This entry records a search among 9 crystals of four elements for one with a maximum zone-centre phonon frequency without LO shift of 1655.77 cm⁻¹, within 30.00 cm⁻¹. Candidates are calculated one after another with SevenNet-l3i5, using SevenNet.

The mean atomic mass of each candidate is already known and is listed below.

```
candidate   structure  mean atomic mass (u)
Mg2Se3C2O3         C2                    36
Si5SnPbC5        P3m1                    44
MnFeNi3Pt3       P4mm                   109
TaSi3Ge2C2         Pm                    54
SiGeSnN4           Pm                    39
Al2GaInSe6         R3                    71
Mg3Ag2P2Te     P4/mmm                    60
Ni4CuAuSn2       Amm2                    92
ZnCdGe2O6          R3                    42
```

The choice is guided by earlier results for crystals of four elements: in these, the maximum zone-centre phonon frequency without LO shift is mostly lower where the mean atomic mass is higher. The search starts with Ni4CuAuSn2, which gives 219.69 cm⁻¹. Too low, so SiGeSnN4 is chosen next for its lower mean atomic mass of 39 u. Its result is 937.19 cm⁻¹. This is too low, so a crystal with a lower mean atomic mass is tried next: Mg2Se3C2O3, whose mean atomic mass is 36 u. It gives 1652.96 cm⁻¹. With this result the crystal sought has been found, and the search ends.